The bulk modulus of crystals that contain gallium: a targeted search

This page records a search among 12 crystals that contain gallium for a bulk modulus of 47.4 GPa (tolerance 7.0 GPa). Each candidate was calculated individually with PET-OMAD-S as implemented in UPET.

The volume per atom of each candidate is known from earlier calculations and is listed in the table below.

```
candidate    structure  volume per atom (Å³)
Sc2Al3GaN6         P-1                  9.55
BaSrGa10        P6/mmm                 21.28
ScAlGaN3          I4mm                  9.75
AlGa10SbP12         P1                 20.74
GaAlN2            R-3m                  8.85
LaGa3Pt           I4mm                 19.52
Sc3GaN4           Cmmm                 10.74
GaInSb2           P3m1                 31.54
ScAlGa            Imma                 17.20
GaIn3As2P2       P-4m2                 25.38
GaInN2           I-42d                 13.30
ScAlGa4N6         P3m1                 11.68
```

In earlier results for crystals that contain gallium, crystals with a larger volume per atom have mostly shown a lower bulk modulus. This observation is used to choose among the candidates. Starting with GaIn3As2P2, the result is 61.8 GPa. The next candidate is GaInSb2, selected for its larger volume per atom of 31.54 Å³, since the previous value was too high. Its result is 43.7 GPa. Since the value is within the tolerance, this crystal is identified as the one sought, and no further candidates need to be examined.